# Choice of biaxial strain in the (0001) plane for a target density in MgZrB2O6 (R-3)

For MgZrB2O6 (R-3), the density is to be brought to 3.82 g/cm³, within 0.01 g/cm³, by choice of biaxial strain in the (0001) plane. Each run is a calculation with PBE in CP2K 2026.2. Only the following settings are available for calculation: -2.25, -1.5, -0.75 and 0 %.

Starting at -2.25 % gives 3.86 g/cm³. The value so far is too high. Since stretching a crystal usually lowers its density, the next run uses -1.5 %. It gives 3.82 g/cm³. This meets the target 3.82 g/cm³ within the tolerance. The search ends, having taken two runs.